Matching a target elastic constant C12 within crystals of two elements

Target: an elastic constant C12 of 211.5 GPa, within 8.0 GPa. Candidates: 13 crystals of two elements. I calculate them one by one with PET-OMAD-S+D3(BJ), in UPET. From previous calculations, the candidates have the following mean nearest-neighbour distances:

| candidate | structure | mean nearest-neighbour distance (Å) |
|---|---|---|
| InSb | wurtzite | 2.786 |
| SnO2 | P4_2/mnm | 2.054 |
| AlSb | zinc blende | 2.636 |
| TiO2 | P4_2/mnm | 1.935 |
| InP | wurtzite | 2.520 |
| Sb2S3 | R-3m | 2.679 |
| CdTe | wurtzite | 2.776 |
| Cu2S | Pn-3m | 2.087 |
| CdSe | zinc blende | 2.606 |
| AlP | zinc blende | 2.349 |
| AlAs | wurtzite | 2.433 |
| Sn3N4 | P6_3/m | 2.021 |
| Sb2Se3 | R-3m | 2.807 |

Earlier results for crystals of two elements show that those with a larger mean nearest-neighbour distance mostly have a lower elastic constant C12. I use this to choose candidates.

1. I begin with Cu2S and get an elastic constant C12 of 86.8 GPa.
2. Too low a result was obtained, and the next candidate, TiO2, was picked for its smaller mean nearest-neighbour distance of 1.935 Å. Its result is 425.3 GPa.
3. A straight line through the last two results puts the target at a mean nearest-neighbour distance of about 2.031 Å. Of those left, Sn3N4 comes nearest, at 2.021 Å. It gives 110.3 GPa.

The search did not find the crystal. I expect its mean nearest-neighbour distance to be between 1.935 Å and 2.021 Å, given the results so far and the rule that guided the search. No untried candidate lies in that window. The nearest was Sn3N4, at 110.3 GPa.